### Setting the pressure for a target shear modulus in NiSi2 (fluorite)

For NiSi2 (fluorite), the goal is a shear modulus of 56.6 GPa, with a tolerance of 0.4 GPa. The setting to vary is the pressure, and each run is a PBEsol calculation in Quantum ESPRESSO. The available runs cover 0, 4, 8, 12 and 16 GPa and nothing in between.

At 0 GPa, the first calculation yields 51.8 GPa.
The search began at one boundary of the settings, where the value proved too low. Moving to the only side left, it tries 4 GPa and finds 54.3 GPa.
Treating the change between the last two runs as linear, we expect the target near 7.7 GPa. The run at 8 GPa, the nearest available, gives 56.5 GPa.
With the target reached within the tolerance, no further runs are needed. In total the search took three runs.